Tuning the film height of Bi2Sb4Te3Se6 (single layer) by biaxial strain in its plane

For Bi2Sb4Te3Se6 (single layer), we seek the biaxial strain in its plane at which the film height equals 7.31 Å within 0.02 Å, using PBE calculations in VASP 6.6.1. For reference, the available settings are -2.4, -1.2, 0, +1.2 and +2.4 %, and no others.

The first run, at 0 %, gives 7.28 Å. Since the result is too low and the direction is not yet known, the next run is at +2.4 %. It yields 7.10 Å. Since the change went away from the target, the next setting is −2.4 %, in the other direction. It yields 7.45 Å. Since the runs at −2.4 % and 0 % bracket the target, we try −1.2 %, which lies between them. The result is 7.36 Å. Neither −1.2 % nor 0 % gives a result within the tolerance, although the target of 7.31 Å lies between them and they are neighbours. The closer of the two is 0 %, at 7.28 Å. Linear interpolation puts the target at about −0.4 %.